# Which of the crystals of space group C2/m has the wanted effective electron mass

The task is to find, among 10 crystals of space group C2/m, a crystal with an effective electron mass of 0.28 mₑ, to within 0.04 mₑ. Each candidate is calculated separately with PBEsol in VASP 6.6.1.

For every candidate, the band gap is already known from earlier calculations. Here they are.

| candidate | band gap (eV) |
|---|---|
| Zn2Al2GaInO8 | 2.46 |
| Sc2AlAg3O6 | 1.97 |
| Sc6GaInN8 | 0.55 |
| HgSiO3 | 0.52 |
| Mg5ZnS6 | 1.81 |
| KNa2N9 | 4.10 |
| Sc4AlInN6 | 0.87 |
| YAlGa2N4 | 1.48 |
| V2CrInO8 | 1.00 |
| Zr3SiO8 | 2.36 |

We can make use of earlier results for crystals of space group C2/m. In those, the band gap and the effective electron mass mostly rise together, so a larger band gap points to a larger effective electron mass.

We begin with HgSiO3. Its effective electron mass comes out as 0.22 mₑ. Too low. To bring the value up, we move to a larger band gap. The next candidate is Sc6GaInN8 with 0.55 eV, and it gives 0.27 mₑ. This crystal meets the target of 0.28 mₑ. The search took two runs.